### Which of the crystals of space group C2/m has the net spin moment per atom we want

Out of 11 crystals of space group C2/m, we want the one with a net spin moment per atom of 1.169 μB, give or take 0.060 μB. Each candidate gets its own LDA run in CP2K 2026.2. The structures weren't relaxed with the same method. That was done beforehand with PBEsol.

Here is what earlier calculations give for the density of states near the Fermi level of each candidate.

| candidate | DOS within 0.2 eV of the Fermi level (states/eV per atom) |
|---|---|
| Mn2Fe3 | 1.13 |
| Mn2ZnNi4Ge | 0.48 |
| Fe4Ni | 0.88 |
| CoCu | 0.84 |
| Fe3Ni2 | 0.99 |
| FeCo4 | 0.96 |
| Fe2Co4Ni | 0.97 |
| Fe2Ni5 | 1.03 |
| V2FeO6 | 0.50 |
| La2MnAlO6 | 0.17 |
| MnCrB8 | 0.19 |

Earlier results on crystals of space group C2/m tell us something. Densities of states near the Fermi level and net spin moments per atom mostly rise together there. A higher density of states near the Fermi level points to a larger net spin moment per atom. That guides the search.

1. Let's begin with La2MnAlO6. We get 0.400 μB.
2. Below target. Next is V2FeO6, whose density of states near the Fermi level is higher, at 0.50 states/eV per atom. We get 0.444 μB.
3. The value is too low, so we move to a higher density of states near the Fermi level. We take CoCu (0.84 states/eV per atom) and get 0.808 μB.
4. That's below the target. We go for a higher density of states near the Fermi level: Fe2Ni5, with 1.03 states/eV per atom. Result: 1.202 μB.

That is close enough to 1.169 μB. We are done after four runs.